The target is an in-plane stress of −2.2 GPa for GaIn3Se3S (P3m1), to within 0.4 GPa. The setting varied is biaxial strain in the (0001) plane, and each run uses r2SCAN+rVV10 in the unnamed code. Of all possible settings, only -3, -1.5, +1.5 and +3 % are covered by calculations.

At +3 %, the starting point, the result is 2.6 GPa. So far the result is too high, and more stretching needs more tensile stress. The search therefore moves to +1.5 %, which gives 1.4 GPa. The last two runs, joined by a straight line, point to roughly −3.0 %. −3 % is the closest setting available and yields −3.3 GPa. A straight line through the last two runs reaches the target at about −1.9 %. The nearest available setting is −1.5 %, which gives −1.5 GPa. The search ends without a match. The target of −2.2 GPa falls between the results for −3 % and −1.5 %, two neighbouring settings, and neither is within the tolerance. −1.5 % is closer, with −1.5 GPa, and a straight line between the results meets the target at about −2.1 %.